To find a crystal with a maximum zone-centre phonon frequency without LO shift of 323.30 cm⁻¹, within 20.00 cm⁻¹, candidates from a set of 15 crystals with the rock-salt structure are calculated one by one. The calculations use PBEsol in VASP 6.6.1. The table below lists the bulk modulus of each candidate, taken from earlier calculations.

```
candidate  bulk modulus (GPa)
ScC                     163.7
NaH                      24.1
ZrS                     148.9
YSe                      87.5
LiF                      74.5
LaBi                     53.0
AgCl                     57.1
ScAs                     93.0
NiH                     223.5
FeO                     210.6
LaS                      90.4
CdTe                     56.1
VC                      329.0
TlCl                     23.4
TaGe                    166.8
```

Among crystals with the rock-salt structure, earlier results suggest that a higher bulk modulus mostly goes with a higher maximum zone-centre phonon frequency without LO shift. The search uses this to choose the next candidate.

NiH is calculated first, with a result of 611.19 cm⁻¹. The last result is too high, so a crystal with a lower bulk modulus is next: LiF, whose bulk modulus is 74.5 GPa. It gives 314.88 cm⁻¹. The search stops here, since this crystal is the one that was looked for.